Which of 9 crystals of space group Imm2 that contain oxygen has a maximum atomic spin moment of 0.409 μB, within 0.040 μB? We calculate the maximum atomic spin moment for one candidate at a time. Each run uses PBEsol in VASP 6.6.1. The table below lists the density of states near the Fermi level of each candidate from earlier calculations.

| candidate | DOS within 0.2 eV of the Fermi level (states/eV per atom) |
|---|---|
| HfTiTaO6 | 0.6 |
| Zn3Cu2O5 | 0.6 |
| NbVO4 | 0.2 |
| NaLaRu2O6 | 0.7 |
| ZrRuSnPbO6 | 0.3 |
| LiLaRu2O6 | 0.8 |
| KLaRu2O6 | 0.6 |
| KYCoO3 | 0.6 |
| Zn2CuO3 | 0.6 |

Earlier data on crystals of space group Imm2 that contain oxygen help here. In these, the maximum atomic spin moment is mostly smaller where the density of states near the Fermi level is higher. This tells us which candidate to try.

KLaRu2O6 is calculated first. Its maximum atomic spin moment is 1.104 μB. The result is above the target. The next candidate should have a higher density of states near the Fermi level. We take LiLaRu2O6, whose density of states near the Fermi level is 0.8 states/eV per atom. It gives 0.391 μB. The result is close enough to the target. This crystal is the answer.